Setting the biaxial strain in the (0001) plane for a given maximum zone-centre phonon frequency without LO shift of Cd2TeSe (R3m)

Sought is the biaxial strain in the (0001) plane at which Cd2TeSe (R3m) has a maximum zone-centre phonon frequency without LO shift of 177.05 cm⁻¹ (within 0.50 cm⁻¹). Calculations with PET-MAD-S 1.6+D3(BJ) in UPET are used for this. Runs can be performed at the following settings only: -2, -1, 0, +1 and +2 %.

A starting run at 0 % yields 173.26 cm⁻¹. This is too low, and with one run it is not yet known which way to go. A second run is made at +2 %, giving 171.38 cm⁻¹.

The last step went the wrong way, so −2 %, on the other side, is tried next. It gives 180.72 cm⁻¹. The results at −2 % and 0 % lie on either side of the target. A run at −1 %, in between, gives 177.38 cm⁻¹. The result lies close enough to the target, and no further runs are needed. In total, four runs were made.